# Adjusting the pressure to reach a wanted change in volume per atom in ScGaO3 (R3c)

We want the pressure at which ScGaO3 (R3c) has a change in volume per atom of -4.8 %. A deviation of up to 0.2 % is acceptable. The calculations use PBE in ABINIT. The allowed settings are 2.5, 5, 7.5 and 10 GPa, and no others.

The first run is at 7.5 GPa. It gives -4.0 %.

The value exceeds the target. We do not yet know the direction of change, so a second run is made at 5 GPa. The result is -2.8 %.

A linear estimate from the last two runs gives about 9.2 GPa. The nearest setting we can use is 10 GPa. There the value is -5.2 %.

The settings 7.5 GPa and 10 GPa are neighbours. The target -4.8 % lies between their results. Neither result is within the tolerance, however. The closer of the two is 10 GPa, with -5.2 %. A straight line between the two results reaches the target at about 9.2 GPa.